For AlGaO3 (R3), we vary the biaxial strain in the (0001) plane and calculate the mean nearest-neighbour distance with PET-OMat-S in UPET until it meets 1.915 Å, within 0.001 Å. The available runs cover 0, +0.75, +1.5 and +2.25 % and no other settings.

We start at 0 % and obtain 1.898 Å. Because stretching a crystal usually moves its atoms apart, a result that is too low points to +1.5 % as the next setting. That run gives 1.915 Å. This lies within the tolerance of the target, so the search ends here.